Finding the biaxial strain in the (001) plane that gives RbCl (rock salt) the wanted band gap

At which biaxial strain in the (001) plane does the band gap of RbCl (rock salt) reach 5.279 eV, within 0.020 eV? I answer this question with revPBE calculations in Elk 10.4.9. For the structures themselves I relied on a prior relaxation with PBEsol. For this question, I am limited to -3, -1.5, 0, +1.5 and +3 %.

A run at 0 % comes first, and it yields 5.373 eV. The value so far is too high, but I do not yet know which way to go. A second run at +3 % gives 5.175 eV. The linear estimate from the last two runs puts the target at about +1.4 %. The nearest setting I can use is +1.5 %, and there I get 5.272 eV. The result is close enough to the target, so I end the search after three runs.